Target: a lattice parameter a of 2.8242 Å for ZrW2Mo (P2/m), within 0.0040 Å. Setting varied: pressure. Method: MACE-MPA-0 in MACE. Values are available at 0, 5, 10 and 20 GPa. Other settings have no entries.

The search begins at 0 GPa, with a result of 2.8676 Å.

The current value is too high. The next setting is 5 GPa, because pressure usually shortens the lattice parameters. The result is 2.8454 Å.

Drawing a straight line through the last two results puts the target near 9.8 GPa. The closest setting we can use is 10 GPa. The result is 2.8267 Å.

The target is met within the tolerance. The search ends after three runs.

The table below lists all runs described above, in the order they were made.

```
pressure (GPa),a (Å)
0,2.8676
5,2.8454
10,2.8267
```